### Strain along [11-20] under uniaxial stress required for a target maximum zone-centre phonon frequency without LO shift of SiGe (P-6m2)

The strain along [11-20] under uniaxial stress is sought at which SiGe (P-6m2) has a maximum zone-centre phonon frequency without LO shift of 484.2 cm⁻¹ within 0.7 cm⁻¹. Each run is a PET-OMat-S calculation in UPET 0.3.1. The choice of setting is restricted to -1.6, -0.8, 0, +0.8 and +1.6 %.

First run: +1.6 %, with 470.4 cm⁻¹. Since the first run, at an extreme setting, came out too low, only the settings on one side remain. Setting 0 % follows and gives 474.2 cm⁻¹. Right direction, too short a step. The next run, further on at −0.8 %, gives 478.8 cm⁻¹. A straight line through the last two runs reaches the target at about −1.74 %. The nearest available setting, −1.6 %, gives 483.8 cm⁻¹. The target 484.2 cm⁻¹ is met within the tolerance, which ends the search after four runs.